Choosing the strain along [111] under uniaxial stress that gives Si (diamond) a target band gap

Here is a search problem. For Si (diamond), at which strain along [111] under uniaxial stress does the band gap come to 0.62 eV within 0.01 eV? The runs use RPBE in SIESTA. Keep in mind that results can be obtained for -3, -2, -1 and 0 % only, so those are the settings we can check.

The first run, at 0 %, gives 0.71 eV. We began at one end of the range and got a value above the target. The search can only continue in one direction now. Trying −2 % gives 0.53 eV. The last two runs define a straight line that meets the target at around −1.0 %. At −1 %, the closest setting, we get 0.62 eV. We are within the tolerance now, and the search stops.